Choice of the biaxial strain in the (100) plane for a prescribed mean nearest-neighbour distance of ZrO2 (Pca2_1)

For ZrO2 (Pca2_1), the biaxial strain in the (100) plane required for a mean nearest-neighbour distance of 2.0773 Å within 0.0020 Å is located by successive PBEsol runs in SIESTA 5.4.2. Calculations are available only at the following settings: 0, +1, +2 and +3 %.

At 0 %, the initial calculation yields 2.0687 Å. The current value is too low. Since stretching a crystal usually moves its atoms apart, the next run uses +2 % and gives 2.0892 Å. A linear fit to the two most recent results places the target near +0.8 %. At +1 %, the nearest setting available, the result is 2.0782 Å. As this is within tolerance of the target value, no further runs are needed.